Which of 13 crystals that contain oxygen has a Debye temperature of 596 K, within 10 K? You calculate the Debye temperature for one candidate at a time with PBE in Quantum ESPRESSO. For each candidate we already know the volume per atom from previous calculations, as the table shows.

| candidate | structure | volume per atom (Å³) |
|---|---|---|
| Sr6SnPbO2 | Fm-3m | 27.917 |
| SrTi2PbO6 | P4mm | 12.772 |
| ScInO3 | P6_3/mmc | 13.136 |
| BaTiO3 | R3m | 13.474 |
| Li2TaSbO6 | R3 | 10.745 |
| BaRuO3 | cubic perovskite | 13.313 |
| SrHfO3 | cubic perovskite | 14.299 |
| AlInCdO4 | R3m | 12.645 |
| RbLiSO4 | P6_3 | 15.725 |
| LaOF | half-Heusler | 16.026 |
| Ca3CO | Pm-3m | 18.570 |
| Sc2Ti2O7 | Fd-3m | 10.923 |
| SrTiO3 | cubic perovskite | 12.216 |

Among crystals that contain oxygen, those with a larger volume per atom mostly have a lower Debye temperature in earlier results, and this guides our choice.

1. The search begins with Ca3CO. The calculation yields a Debye temperature of 543 K.
2. Too low, so you choose RbLiSO4, whose volume per atom is smaller at 15.725 Å³. The calculation gives 330 K.
3. RbLiSO4 goes against the rule of thumb and takes the value further from the target. Clearly the volume per atom alone does not decide, and you carry on. Since the value falls short of the target, Li2TaSbO6 comes next, with a smaller volume per atom of 10.745 Å³. It gives 591 K.

That matches the target of 596 K, and the search ends after three runs.